Using LAMMPS with EAM, we search for the biaxial strain in the (010) plane giving TiTa (Cmmm) a density of 10.514 g/cm³, within 0.010 g/cm³. We can run at -1, -0.5, 0, +0.5 and +1 % only.

The first run, at -1 %, gives 10.765 g/cm³. It is known that stretching a crystal usually lowers its density. As the current value is too high, the search moves to -0.5 % and obtains 10.699 g/cm³. Linearly, the last two runs point to about +0.90 %. Running at +1 %, the nearest available, yields 10.508 g/cm³. The target of 10.514 g/cm³ is thus met within the tolerance after three runs.